Using the unnamed code with PBEsol, we search for the pressure that brings the volume per atom of CuScO2 (P6_3/mmc) to 12.50 Å³ within 0.01 Å³. Calculations are available only at 0, 0.3, 3 and 7.5 GPa.

At 7.5 GPa, the initial calculation yields 11.94 Å³. The value obtained so far is too low. It is known that pressure lowers the volume per atom, so the search moves to 0.3 GPa and obtains 12.50 Å³. The search ends at 0.3 GPa, where the result of 12.50 Å³ matches 12.50 Å³ within tolerance, after two runs.